At which pressure does the mean nearest-neighbour distance of Ba2SnO4 (I4/mmm) reach 2.2223 Å, within 0.0010 Å? We answer this with PET-MAD-S 1.6 calculations in UPET. The available settings are 0, 1.5, 3 and 4.5 GPa. No other settings can be run.

Starting at 0 GPa yields 2.2326 Å. Because pressure usually brings the atoms closer together, a result that is too high calls for a move toward 1.5 GPa. That run gives 2.2227 Å. The value is close enough. The search ends after two runs.